We searched for the pressure that brings the lattice parameter a of Ta3AlCo8 (C2/m) to 8.962 Å within 0.003 Å, using EAM in LAMMPS. Runs are available only at 0, 1.5, 3 and 4.5 GPa.

The run at 0 GPa comes first and gives 8.996 Å.

With the value too high and given that pressure usually shortens the lattice parameters, the search continues at 1.5 GPa: 8.979 Å.

A linear estimate from the last two runs puts the target at about 3.0 GPa, so we run the closest setting, 3 GPa, and get 8.963 Å.

The result is within tolerance, which ends the search after three runs.